In this exercise we look for the pressure at which NiRu3 (Pmmm) has a Fermi velocity of 3.81 ×10⁵ m/s, within 0.01 ×10⁵ m/s. The calculations are done with PBEsol in VASP. Only the settings 0, 2.5, 5 and 7.5 GPa are open to calculation, so the search proceeds over this list alone.

We begin at 0 GPa and obtain 3.77 ×10⁵ m/s. The first run sat at the very edge of the available settings, and its value came out too low. That leaves only one direction in which to move, so the next run uses 5 GPa. The result is 3.84 ×10⁵ m/s. The straight line through the two latest runs meets the target at about 2.9 GPa. Taking the nearest available setting, 2.5 GPa, we find 3.81 ×10⁵ m/s. Since this is close enough to the target of 3.81 ×10⁵ m/s, no further runs are needed.

The table below lists all the runs described above, in the order in which they were made.

```json
[
  {"pressure (GPa)": 0, "mean Fermi velocity (×10⁵ m/s)": 3.77},
  {"pressure (GPa)": 5, "mean Fermi velocity (×10⁵ m/s)": 3.84},
  {"pressure (GPa)": 2.5, "mean Fermi velocity (×10⁵ m/s)": 3.81}
]
```